The pressure that gives In2Cu2TeS3 (C2) a chosen lattice parameter a

The lattice parameter a of In2Cu2TeS3 (C2) should come to 12.447 Å, within 0.010 Å. The pressure that achieves this is sought with MACE-MPA-0+D3(BJ) in MACE 0.3.16. The available settings are 0, 1, 2, 3 and 4 GPa, and nothing in between can be run.

Run one: 0 GPa, giving 12.685 Å. The value so far is too high. Since pressure usually shortens the lattice parameters, the next setting is 1 GPa. It gives 12.618 Å.

The last two results, joined by a straight line, point to about 3.6 GPa. At 4 GPa, the closest setting, the value is 12.450 Å. Here the search ends, since the result is within the tolerance.